# On the biaxial strain in the (111) plane required for a given maximum zone-centre phonon frequency without LO shift of LaTe (rock salt)

At what biaxial strain in the (111) plane does the maximum zone-centre phonon frequency without LO shift of LaTe (rock salt) reach 147.6 cm⁻¹, to within 0.5 cm⁻¹? This question is addressed here by calculations with PBE in CP2K. The set of settings at which calculations were possible is limited to -4.5, -3, -1.5 and 0 %.

The starting point is 0 %, for which the calculation returns 144.2 cm⁻¹.
A value that is too low at an extreme setting leaves only one direction open. Accordingly, -3 % was examined next, and it gave 150.5 cm⁻¹.
A linear estimate from the last two runs places the target near -1.6 %. The closest setting that can be used is -1.5 %, and there the value is 147.4 cm⁻¹.
The result is therefore within the tolerance, and the search concludes.

All of the calculations mentioned in the preceding paragraphs are summarised below in chronological order.

```
strain (%)  max. phonon at Γ, no LO shift (cm⁻¹)
0                                          144.2
-3                                         150.5
-1.5                                       147.4
```